## Pressure required for a given lattice parameter c in Zr2Hf2SeS7 (Cm)

At what pressure does the lattice parameter c of Zr2Hf2SeS7 (Cm) come to 6.94 Å, within 0.02 Å? Calculations with PBEsol in Quantum ESPRESSO answer this. The runs are restricted to 0, 2, 4 and 8 GPa.

At 0 GPa the result is 7.25 Å.

The result is too high, and because pressure usually shortens the lattice parameters, the correction points toward 4 GPa. The run there gives 7.06 Å.

A linear estimate places the target at about 6.5 GPa. The run at the nearest setting, 8 GPa, yields 6.93 Å.

The result matches the target of 6.94 Å within the tolerance, so the search ends after three runs.